Among 15 films that contain tin, we look for one whose surface energy comes to 0.263 J/m², allowing 0.050 J/m² either way. We calculate the surface energy with r2SCAN in VASP 6.6.1, one crystal at a time. The table below lists the mean nearest-neighbour distance of each candidate, known from earlier calculations.

```json
[
  {"candidate": "Sn4PbTe4Se(100)", "crystal structure": "I4/mmm", "film": "4.4 Å", "mean nearest-neighbour distance (Å)": 2.931},
  {"candidate": "NiAuSn(001)", "crystal structure": "I4/mmm", "film": "12.5 Å", "mean nearest-neighbour distance (Å)": 2.662},
  {"candidate": "WSnTe4(110)", "crystal structure": "Imma", "film": "5.6 Å", "mean nearest-neighbour distance (Å)": 2.683},
  {"candidate": "SnS2(110)", "crystal structure": "I-42d", "film": "9.7 Å", "mean nearest-neighbour distance (Å)": 2.352},
  {"candidate": "Pd3Sn(111)", "crystal structure": "Cu3Au type", "film": "11.5 Å", "mean nearest-neighbour distance (Å)": 2.804},
  {"candidate": "Cu2SnS3(010)", "crystal structure": "Cc", "film": "11.6 Å", "mean nearest-neighbour distance (Å)": 2.291},
  {"candidate": "Si2Ge2SnC(11-20)", "crystal structure": "P3m1", "film": "3.8 Å", "mean nearest-neighbour distance (Å)": 2.112},
  {"candidate": "HfSnS4(110)", "crystal structure": "Imma", "film": "5.2 Å", "mean nearest-neighbour distance (Å)": 2.390},
  {"candidate": "CdSnAs2(11-20)", "crystal structure": "R-3m", "film": "4.0 Å", "mean nearest-neighbour distance (Å)": 2.528},
  {"candidate": "HfSnO4(110)", "crystal structure": "I4_1md", "film": "4.8 Å", "mean nearest-neighbour distance (Å)": 1.971},
  {"candidate": "Sn4PbSe5(110)", "crystal structure": "I4/mmm", "film": "6.0 Å", "mean nearest-neighbour distance (Å)": 2.729},
  {"candidate": "SnSiO4(010)", "crystal structure": "P2_12_12", "film": "4.9 Å", "mean nearest-neighbour distance (Å)": 1.721},
  {"candidate": "SnPb4S5(010)", "crystal structure": "Immm", "film": "8.7 Å", "mean nearest-neighbour distance (Å)": 2.864},
  {"candidate": "SnSe(001)", "crystal structure": "rock salt", "film": "12.0 Å", "mean nearest-neighbour distance (Å)": 2.715},
  {"candidate": "Si2GeSnC2(11-20)", "crystal structure": "P3m1", "film": "3.5 Å", "mean nearest-neighbour distance (Å)": 1.926}
]
```

Let us use what is already known about films that contain tin. For these crystals, earlier results show that a larger mean nearest-neighbour distance mostly comes with a lower surface energy, and this helps us decide which candidate to try.

First we take WSnTe4(110), for which the surface energy is 0.152 J/m². Too low. So the next pick has a smaller mean nearest-neighbour distance. CdSnAs2(11-20), with 2.528 Å, gives 0.279 J/m². This matches the target of 0.263 J/m², so this crystal is the one we were looking for. The search took two runs.